Finding the pressure at which ZrC (rock salt) reaches a chosen density

The aim here is to find the pressure at which the density of ZrC (rock salt) reaches 6.85 g/cm³, within 0.01 g/cm³. This is done with calculations using PBEsol in the unnamed plane-wave code. Calculations can only be carried out at the following settings: 0, 2, 4 and 6 GPa.

The first run, at 0 GPa, gives 6.74 g/cm³.

Because pressure raises the density, and the value at this point is too low, it makes sense to move to 2 GPa. This run gave 6.79 g/cm³.

The last two results suggest, using a straight line, that the target lies at about 4.4 GPa. The run at 4 GPa, the nearest available setting, gives 6.85 g/cm³.

The result is within the tolerance, so the search is complete after three runs.